Finding the biaxial strain in the (11-20) plane that gives Y2O3 (P-3m1) a target volume per atom

Goal of this workflow: a volume per atom of 13.972 Å³ (within 0.020 Å³) for Y2O3 (P-3m1), reached by adjusting the biaxial strain in the (11-20) plane. Each run is a PBE calculation in GPAW 26.7.0. The set of settings that can be run is fixed to 0, +1, +2 and +3 %.

We start at 0 % and get 13.666 Å³.

So far the value is too low, and stretching a crystal usually gives it more volume. That points to +2 % as the next setting, and it gives 13.963 Å³. Since the value is within the tolerance, the workflow stops at this point.